This entry looks for the pressure at which BeTe (zinc blende) has a density of 5.40 g/cm³, within 0.02 g/cm³. The runs use GFN1-xTB in tblite. The choice of setting is limited to 0, 2, 4 and 6 GPa.

The first run, at 6 GPa, gives 5.62 g/cm³. A value that is too high calls for a change of setting. It is known that pressure raises the density. This points to 2 GPa. With 2 GPa, the value is 5.41 g/cm³. The search ends here, after two runs. The result is within the tolerance.